For LaNi4Cu (P-6m2), the volume per atom depends on the strain along [0001] under uniaxial stress. Runs with PBEsol in VASP 6.6.1 find the strain along [0001] under uniaxial stress that gives 13.94 Å³, within 0.01 Å³. Runs are possible only at 0, +0.5, +1 and +1.5 %.

Run 1 is at 0 %. It gives 13.91 Å³. Result so far: too low. From physics, stretching a crystal usually gives it more volume. The search therefore continues with +1 %, which gives 13.96 Å³. A linear estimate from the last two runs gives about +0.60 %. The run is made at +0.5 %, the nearest setting. Result: 13.94 Å³. This is close enough. The search stops.